Goal: the biaxial strain in the (001) plane at which the band gap of ZrSi3O8 (P-4m2) reaches 4.492 eV, within 0.020 eV. Calculations with PBEsol in VASP answer this. Only the settings -3, -1.5, 0, +1.5 and +3 % are available for runs.

At 0 %, the first run gives 4.749 eV.

The value is too high, but a single run cannot tell which way to move. At −3 % we get 4.491 eV.

This is within tolerance of the target, so the search ends.

Exactly 4.492 eV would follow at about −2.99 %, interpolating between the runs.